Goal: find which of 9 films with (110) faces has an electron affinity of 3.19 eV, within 0.08 eV. The electron affinity is calculated for one candidate at a time with PBE0@PBE in GPAW 26.7.0. The crystal structures had been relaxed with LDA before these calculations.

Known band gap of the candidates, taken from earlier calculations:

| candidate | crystal structure | film | band gap (eV) |
|---|---|---|---|
| CsRb2Cl3(110) | – | 8 Å, Rb at the surface | 6.27 |
| GaN(110) | zinc blende | 11.0 Å | 3.61 |
| In5Bi2Sb3(110) | – | 11 Å, Bi at the surface | 1.66 |
| Ta2O5(110) | Cmmm | 11.0 Å | 4.98 |
| CsTl2Cl3(110) | – | 8 Å, Tl at the surface | 4.10 |
| SiS2(110) | I-42d | 5.7 Å | 3.93 |
| ZnGeAs2(110) | I-42d | 7.9 Å | 1.59 |
| GaSb(110) | zinc blende | 4.3 Å | 2.19 |
| SiC(110) | zinc blende | 4.6 Å, H-capped | 4.36 |

Guide for the choice: in earlier results for films with (110) faces, band gap and electron affinity mostly move in opposite directions, a larger band gap with a smaller electron affinity.

The first candidate is SiC(110). Its electron affinity comes out as 1.89 eV. To raise the result, the next crystal has a smaller band gap: GaSb(110), at 2.19 eV. Its calculation gives 3.27 eV. The search ends here, with this crystal as the answer.